Among 11 gold-doped crystals, a crystal with a change in volume per atom of 0.9 % ± 0.1 % is sought. Candidates are calculated one by one with PBEsol in Quantum ESPRESSO 7.5.

For each candidate, the distance to the site's neighbours from earlier calculations is as follows.

```
candidate  crystal structure                      defect  mean distance to neighbours (Å)
Cd                       hcp  Au-doped, cell of 36 atoms                            3.042
Mg3AlPt2               Fd-3m  Au-doped, cell of 24 atoms                            2.842
LiPd2Ge              Heusler  Au-doped, cell of 32 atoms                            2.626
PbS                rock salt  Au-doped, cell of 32 atoms                            2.955
ZnPdP4                    Pc  Au-doped, cell of 24 atoms                            2.584
Al4CoNi3              P4/mmm  Au-doped, cell of 32 atoms                            2.586
Al8CdCu3                Cmmm  Au-doped, cell of 24 atoms                            2.587
NiCO3                   R-3c  Au-doped, cell of 40 atoms                            2.265
Li2CdPb              Heusler  Au-doped, cell of 32 atoms                            2.795
PdAs2                   Pa-3  Au-doped, cell of 24 atoms                            2.567
FeCo               CsCl type  Au-doped, cell of 32 atoms                            2.541
```

The selection uses a trend seen in earlier results for gold-doped crystals: a larger distance to the site's neighbours mostly comes with a smaller change in volume per atom.

The search begins with Au-doped Cd, for which the calculated change in volume per atom is −1.1 %. The result is too low. Au-doped Li2CdPb, with a smaller distance to the site's neighbours of 2.795 Å, follows and gives −1.3 %. With Au-doped Li2CdPb the result moved away from the target. The dependence on distance to the site's neighbours is only approximate, and further candidates are tried. Since the result falls short of the target, the search turns to Au-doped FeCo, whose distance to the site's neighbours is smaller, at 2.541 Å. Its result is 2.1 %. A straight line through the previous two results gives a distance to the site's neighbours of about 2.631 Å for the target. Next is Au-doped LiPd2Ge (2.626 Å), the nearest remaining, with 1.0 %. This meets the target within the tolerance, and the search among the crystals ends here.